### Crystals that contain indium with a prescribed mean nearest-neighbour distance

Calculations with PBEsol+D3 in SIESTA, done one candidate at a time, are used to find which of 13 crystals that contain indium has a mean nearest-neighbour distance of 2.57 Å within 0.02 Å. Known values of mean atomic mass for all candidates are listed below.

| candidate | mean atomic mass (u) |
|---|---|
| Al2InAsP2 (I-4m2) | 50.94 |
| In2SbP (P-4m2) | 95.59 |
| LiInSi (half-Heusler) | 49.95 |
| AlInAs2 (P-4m2) | 72.91 |
| AlIn4SbAs2P2 (C2) | 81.98 |
| In6BAs7 (R3m) | 87.44 |
| InS (Pnnm) | 73.44 |
| Ga3In2N5 (I-4m2) | 50.88 |
| InSb (zinc blende) | 118.29 |
| LiInO2 (R-3m) | 38.44 |
| AlIn2N3 (P-3m1) | 49.77 |
| GaInAsP (Cm) | 72.61 |
| GaIn6As7 (R3m) | 91.65 |

The choice is guided by earlier results for crystals that contain indium: those with a higher mean atomic mass mostly have a larger mean nearest-neighbour distance.

The first candidate is In2SbP, with a mean nearest-neighbour distance of 2.64 Å. With the result too high, GaIn6As7 is chosen for its lower mean atomic mass of 91.65 u. It returns 2.60 Å. Too high a value calls for a lower mean atomic mass. The candidate In6BAs7, with 87.44 u, is calculated next and gives 2.52 Å. After three runs, the search ends without a match. The guiding rule and the values obtained place the mean atomic mass of the wanted crystal between 87.44 u and 91.65 u, yet no candidate left untried has a value in this interval. Closest was GaIn6As7, with 2.60 Å.